# Finding a crystal with a set effective electron mass among crystals of space group Cm

There are 11 candidates, all crystals of space group Cm. The goal is an effective electron mass of 0.44 mₑ, with a tolerance of 0.05 mₑ. Calculations use r2SCAN in the unnamed plane-wave code, one crystal at a time. Structure relaxation used a different method: PBEsol. Earlier calculations supply the minimum direct gap for each candidate. The table below gives them.

| candidate | minimum direct gap (eV) |
|---|---|
| ZnCd2HgSe4 | 0.342 |
| LuScTa2O8 | 4.263 |
| CdSn5O6 | 1.101 |
| Si5SnC6 | 1.549 |
| GaInO3 | 1.929 |
| La2TaSbO8 | 4.094 |
| Cd10Se9S | 1.110 |
| Sc2AlGaSiO8 | 4.360 |
| ZnSn5O6 | 1.147 |
| VGaC2 | 0.761 |
| LuAl2GaO6 | 3.896 |

Earlier results for crystals of space group Cm show a trend. Those with a larger minimum direct gap mostly have a larger effective electron mass. This guides the choice.

Candidate one is LuAl2GaO6. Result: 0.38 mₑ. Too low. LuScTa2O8, with a larger minimum direct gap of 4.263 eV, comes next. It yields 1.89 mₑ. Fitting a straight line to the last two points gives a minimum direct gap of about 3.911 eV. La2TaSbO8, at 4.094 eV, is the nearest match left. It yields 1.45 mₑ. The search ends without a match. Based on the results so far and the rule that guided the search, the wanted crystal should have a minimum direct gap between 3.896 eV and 4.094 eV. No untried candidate falls in that range. The closest result was that of LuAl2GaO6, at 0.38 mₑ.